At what pressure does the volume per atom of In5As2P3 (R3m) come to 24.420 Å³, within 0.100 Å³? To find out, calculations were run with PBEsol in VASP 6.6.1. Calculations are available only at the settings 0, 1.5, 3 and 6 GPa.

Starting at 0 GPa, the calculation produces 26.505 Å³.

At this stage the value was too high. It is known that pressure lowers the volume per atom. The search therefore turned to 3 GPa, and the result was 25.373 Å³.

From the last two runs, a linear estimate puts the target at roughly 5.5 GPa. At 6 GPa, the nearest setting available, the result is 24.454 Å³.

This is close enough to the target of 24.420 Å³, and the search stops.